Search for the strain along [001] under uniaxial stress that gives Si4Ge5Sn (I-4m2) a target volume per atom

At which strain along [001] under uniaxial stress does Si4Ge5Sn (I-4m2) have a volume per atom of 22.695 Å³? A deviation of up to 0.010 Å³ is accepted. The search uses PET-OMAD-S calculations run in UPET 0.3.1. Calculations can be performed at -1, 0, +1 and +2 % and at no other setting.

The first setting is 0 %. It yields 22.522 Å³. Status: the value is too low. Known relation: stretching a crystal usually gives it more volume. Next setting: +1 %. Result: 22.602 Å³. Drawing a straight line through the last two runs puts the target at about +2.2 %. The run is made at +2 %, as close as possible. It gives 22.688 Å³. This lies within the tolerance. The search ends after three runs.